**Search over share of Se replaced by S for a given band gap of K2Se (antifluorite)**

For K2Se (antifluorite), the share of Se replaced by S is varied until the band gap is within 0.01 eV of 2.00 eV. The runs use PBEsol+D3 in GPAW. All structures had previously been relaxed with PBE. The available settings are limited to 0, 25, 50, 75 and 100 %.

The initial run is at 25 %. It gives 2.04 eV. The value is too high. A single run gives no direction, so a second run follows at 0 %, giving 2.00 eV. The value falls inside the tolerance, which ends the search.